Among 12 crystals that contain chromium, a crystal with a density of 8.09 g/cm³, within 0.20 g/cm³, is sought. Each candidate is calculated in turn with PBEsol using the unnamed plane-wave code.

The mean atomic mass of each candidate is already known and is listed below.

| candidate | mean atomic mass (u) |
|---|---|
| Cr3RuCN3 (P3m1) | 38.9 |
| LaCrSbO (P4/nmm) | 82.2 |
| Hf3CrMo2N6 (P3m1) | 72.0 |
| VCr2As2I2 (C2/m) | 79.8 |
| TiCr2 (P6_3/mmc) | 50.6 |
| Li2CrO4 (Cmcm) | 18.6 |
| TaCrO4 (Pmn2_1) | 49.5 |
| NaCr2S4 (P2/m) | 36.5 |
| Ti3Cr3Al2C4 (P-3m1) | 33.5 |
| Ba2MgCrO6 (P4/mmm) | 44.7 |
| CrMoC2 (P4/mmm) | 43.0 |
| Cr6GeSn (P-3m1) | 62.9 |

Earlier results for crystals that contain chromium show that a higher mean atomic mass mostly comes with a higher density. This trend guides the choice of candidates.

For Ba2MgCrO6, the first candidate, the density comes out as 5.96 g/cm³. The value lies below the target, so Cr6GeSn, whose mean atomic mass is higher at 62.9 u, is calculated next. It gives 8.17 g/cm³. This crystal therefore meets the criterion, and the search stops after two runs.